Finding a crystal with a given minimum optical phonon frequency among crystals of two elements

The search covers 8 crystals of two elements. The goal is a minimum optical phonon frequency within 3.0 cm⁻¹ of 21.4 cm⁻¹, computed with PET-OMAD-S in UPET 0.3.1 for one candidate after another.

From earlier calculations, the candidates have the following volumes per atom:

```
candidate    structure  volume per atom (Å³)
ReMo2             Fmmm                  15.1
AlPt             P2_13                  14.4
LaPd3       Cu3Au type                  17.6
Ge7Pb3             R3m                  28.1
V2W        cubic Laves                  13.7
Nb2Ag             Fmmm                  17.2
Pd3Sn       Cu3Au type                  15.7
NbO              Pm-3m                  12.3
```

In earlier results on crystals of two elements, the minimum optical phonon frequency was mostly lower for those with a larger volume per atom. This trend guides the choice.

We begin with Pd3Sn. Its minimum optical phonon frequency comes out as 114.0 cm⁻¹.

The value is too high. Moving to a larger volume per atom, we take LaPd3, whose volume per atom is 17.6 Å³, and obtain 100.1 cm⁻¹.

Since the value exceeds the target, we pick Ge7Pb3, with a larger volume per atom of 28.1 Å³. Its result is 21.4 cm⁻¹.

This is the crystal the search was looking for. It took three runs.